At which biaxial strain in the (0001) plane does the density of HfTi3CN3 (R3m) reach 7.66 g/cm³, within 0.02 g/cm³? This is answered with PBEsol calculations in the unnamed code. Only the following settings can be run: 0, +1.5, +3 and +4.5 %.

The first run, at 0 %, gives 7.80 g/cm³. So far the result is too high. From physics we know that stretching a crystal usually lowers its density. Following that, the next run is at +1.5 %, which gives 7.65 g/cm³. Since this lies within the tolerance, the setting is accepted and the search ends.